Hf2Ti2VSi3 (Pm): adjusting biaxial strain in the (010) plane to reach a chosen strain normal to the plane

At which biaxial strain in the (010) plane does the strain normal to the plane of Hf2Ti2VSi3 (Pm) come to 1.77 %, within 0.20 %? We answer this with PBE runs in the unnamed code. We can run the calculations only at -1.5, -0.75, +0.75 and +1.5 %.

The run at +0.75 % gives -0.80 %.

The value so far is too low. Since a crystal that is stretched in a plane usually gets thinner across it, the next run moves to -0.75 %, which gives 0.81 %.

We fit a straight line to the last two runs, which hits the target near -1.64 %. The run at -1.5 %, closest to that, gives 1.65 %.

We stop at -1.5 %, where the value of 1.65 % meets the target. The search uses three runs.